**Interlayer binding energy across sheets that contain tellurium**

Using LDA in SIESTA, candidates from 11 sheets that contain tellurium are calculated one after the other until one has an interlayer binding energy within 0.0200 J/m² of 0.8136 J/m².

Layer spacings for each candidate, from earlier calculations:

| candidate | form | layer spacing (Å) |
|---|---|---|
| MoTeS | turned 180°, Te over Mo | 6.4158 |
| Ga2TeSe | turned 180°, Te over Ga | 8.0793 |
| InTe | turned 180°, Te over a hollow | 8.4664 |
| SnBiSbTe4 | parallel, Te over a deeper Te | 13.6385 |
| Bi2TeSe2 | parallel, Se over Te | 9.5469 |
| ScBiTeSe2 | turned 180°, Te over Bi | 9.7152 |
| PtTe | turned 180°, Te over Pt | 6.8157 |
| WTeS | turned 180°, S over W | 6.4399 |
| ScSbTe3 | parallel, Te over Sb | 10.1423 |
| Cr2TeSe2 | turned 180°, Te over Cr | 9.0171 |
| CoTe2 | parallel, Te over a deeper Te | 5.4767 |

Among sheets that contain tellurium, a larger layer spacing has mostly gone with a lower interlayer binding energy in earlier results, so the choice is made with that in mind.

1. Ga2TeSe is calculated first and gives 0.1825 J/m².
2. Too low. Next is MoTeS, which has a smaller layer spacing (6.4158 Å), giving 0.3587 J/m².
3. Below target, so the next pick is CoTe2, whose layer spacing, 5.4767 Å, is smaller. Result: 0.8154 J/m².

Found it. This crystal meets the tolerance after three runs.